The question was at which strain along [001] under uniaxial stress the density of TaNb4N5 (Cm) came to 9.77 g/cm³, within 0.01 g/cm³. This was answered by PBEsol calculations in Quantum ESPRESSO. The runs were limited to -3, -2, -1 and 0 %. No other settings were possible.

The first run, at 0 %, gave 9.72 g/cm³. The value so far was too low. Since stretching a crystal usually lowers its density, the next run used −1 %, on the side this pointed to, and gave 9.77 g/cm³. The search ended here, since the result was inside the tolerance. Total: two runs.